Finding the pressure that gives C (diamond) a chosen longitudinal speed of sound

Question: at which pressure does the longitudinal speed of sound of C (diamond) reach 17.214 km/s, within 0.020 km/s? Calculations with PET-OMAD-S in UPET answer it. Runs are possible only at the following settings: 0, 4, 8 and 12 GPa.

First run: 4 GPa, giving 17.331 km/s.

This is too high, and one run does not show which way to go. A second run at 8 GPa gives 17.456 km/s.

Drawing a straight line through the last two results puts the target near 0.3 GPa. The run at 0 GPa, the nearest setting, gives 17.208 km/s.

The target 17.214 km/s is met within the tolerance, and the search ends.